**Finding a chosen maximum zone-centre phonon frequency without LO shift among crystals of space group R3m that contain phosphorus**

Here we look for a crystal among 10 crystals of space group R3m that contain phosphorus with a maximum zone-centre phonon frequency without LO shift of 296 cm⁻¹, within 20 cm⁻¹, calculating the maximum zone-centre phonon frequency without LO shift with PET-MAD-S 1.6 in UPET candidate by candidate. Earlier calculations already give the bulk modulus for every candidate, as listed here.

```
candidate	bulk modulus (GPa)
In5SbAsP3	58
B5PN4	293
Al5SbAsP3	70
Cu2PBr	59
HfZnP2	70
Al3B2As2P3	95
B5SbAsP3	149
Ga5SbAsP3	68
In5Sb3AsP	48
CaAg4SbP	61
```

In earlier results for crystals of space group R3m that contain phosphorus, the ones with a higher bulk modulus mostly had a higher maximum zone-centre phonon frequency without LO shift as well. This serves as a guide for the search.

The first crystal calculated is Ga5SbAsP3. Its maximum zone-centre phonon frequency without LO shift is 372 cm⁻¹. That is too high, so the next candidate has a lower bulk modulus: In5Sb3AsP, with 48 GPa. It gives 301 cm⁻¹. So this is the crystal in question, and the search stops after two runs.